Task: pick out, from 13 crystals that contain zinc, one with a shear modulus of 19 GPa (within 2 GPa). The shear modulus comes from MACE-MPA-0 runs in MACE 0.3.16, one crystal per run. From earlier calculations we have the formation energy of all candidates. The table lists them.

\begin{tabular}{lrr}
\hline
candidate & structure & formation energy (eV/atom) \\
\hline
MgZnO2 & P3m1 & -2.17 \\
ZnCS3 & R-3c & 0.02 \\
Mg3Zn2O5 & C2/m & -2.28 \\
Zn3CdO4 & P-4m2 & -1.45 \\
Ca3ZnO4 & Pm-3m & -2.63 \\
Zn4Te2SeS & Pmm2 & -0.59 \\
MgZnGe2Sb4 & I-4 & -0.01 \\
ZnSnTeC & R3m & 0.44 \\
HfZnO3 & R-3 & -2.76 \\
Zn2CdTe2Se & Cm & -0.54 \\
Mn6ZnHgCN & P4/mmm & -0.10 \\
Zn4Ga2O7 & P6\_3/mmc & -1.71 \\
Sc3Zn2InO8 & R-3m & -2.70 \\
\hline
\end{tabular}

We use a rule from earlier results for crystals that contain zinc. A higher formation energy usually comes with a lower shear modulus. This guides the choice.

The first candidate is Sc3Zn2InO8. Its shear modulus comes out at 64 GPa.

That is too high. So we pick a crystal with a higher formation energy: Zn4Te2SeS, whose formation energy is -0.59 eV/atom. It gives 23 GPa.

A straight line through the last two results puts the target at a formation energy of about -0.38 eV/atom. Of the candidates left, Zn2CdTe2Se comes nearest, at -0.54 eV/atom, and it gave 18 GPa.

That matches 19 GPa. The search ends after three runs.